The question for this entry: at which strain along [11-20] under uniaxial stress does the band gap of LaAlO3 (R-3c) reach 5.992 eV, within 0.010 eV? We answer it with PBE0 calculations in VASP. The crystal structures were relaxed beforehand with PBEsol, not with the method used for these values. Runs are possible only at 0, +0.75, +1.5 and +2.25 %.

At +1.5 % the result is 5.968 eV.

Too low, but one point says nothing about the direction. A second run at 0 % gives 6.280 eV.

With the target bracketed by the runs at 0 % and +1.5 %, +0.75 % is the natural next choice. It gives 5.994 eV.

That meets the target of 5.992 eV within the tolerance, so no further runs are needed.